## Candidate selection for a required electron affinity among films with (001) faces

We require a crystal, from 16 films with (001) faces, whose electron affinity is 3.5 eV (tolerance 0.2 eV). Each candidate is calculated in turn with GPAW at the PBEsol level.

Earlier calculations give the following values of band gap for the candidates.

```
candidate     crystal structure                    film  band gap (eV)
BiAsO4(001)              I4_1/a                   5.8 Å           2.66
TiGeO4(001)              I4_1/a                  10.2 Å           2.55
ZrGeSO3(001)                  –  10 Å, S at the surface           1.11
CaBr2(001)                 Pnnm                   6.5 Å           4.13
Na2S(001)                  Pnma                   4.2 Å           1.68
TiSiO4(001)                P2_1                   4.8 Å           0.96
ZrHfO4(001)              P2_1/c                  10.7 Å           3.56
MgSiO3(001)                C2/m                   5.5 Å           2.92
MgZnO2(001)            I4_1/amd                  10.6 Å           1.41
ZnSnO3(001)                C2/m                  15.1 Å           1.74
TaInO4(001)                P2/c                  10.3 Å           2.75
HfPbO3(001)                Pnma                   8.7 Å           1.90
Y2HfO5(001)                Cmcm                  10.8 Å           3.18
ZnWO4(001)                 P2/c                   9.9 Å           2.86
RbSO2F(001)              P2_1/m                   6.8 Å           4.42
SnSO(001)                 P2_13                   5.7 Å           0.54
```

In films with (001) faces, earlier calculations show the electron affinity tending to be smaller when the band gap is larger. Candidates are chosen with this in mind. We began with TaInO4(001), which gives 4.0 eV. The value exceeds the target. We therefore moved to Y2HfO5(001), whose band gap is larger at 3.18 eV, and obtained 1.3 eV. The last two results, joined by a straight line, point to a band gap of about 2.83 eV. ZnWO4(001), with 2.86 eV, is the closest remaining candidate and gives 4.9 eV. The straight line through the two latest results meets the target at a band gap of about 2.98 eV. Among the remaining crystals MgSiO3(001), with 2.92 eV, is closest, and its result is 3.5 eV. That matches the target of 3.5 eV, so this is the crystal being looked for.